At which biaxial strain in the (110) plane does the volume per atom of MgIn (P4/mmm) reach 22.748 Å³, within 0.060 Å³? This is determined here through revTPSS calculations in VASP. Only the settings -2, -1, 0, +1 and +2 % are accessible to the calculations.

The run at −2 % returns 21.878 Å³.

At this stage the result is too low. It is known that stretching a crystal usually gives it more volume. The search therefore moves to −1 %, where the value is 22.103 Å³.

A straight line through the last two runs reaches the target at about +1.9 %. The nearest available setting, +2 %, gives 23.065 Å³.

From the last two runs, a linear estimate puts the target at approximately +1.0 %. The nearest setting that can be used is +1 %, which gives 22.741 Å³.

With this result inside the tolerance, the search stops.